**The share of Se replaced by S at which InCuSe2 (I-42d) reaches the wanted density**

For InCuSe2 (I-42d), we want a density of 5.79 g/cm³ (within 0.05 g/cm³) and ask which share of Se replaced by S gives it. Calculations with PBEsol in GPAW were used to find out. The runs were limited to 0, 25, 50, 75 and 100 %, so no other settings were available to us.

At 75 %, the result is 5.11 g/cm³. This is too low, and one run cannot tell us which way to go, so we tried 100 % next. It gives 4.84 g/cm³. That step made things worse, so we turned around and ran 25 %, which gives 5.59 g/cm³. A linear estimate based on the last two runs gives about 5 %. We ran 0 %, as close to that as possible, and obtained 5.79 g/cm³. This is close enough to 5.79 g/cm³, and we are done after four runs.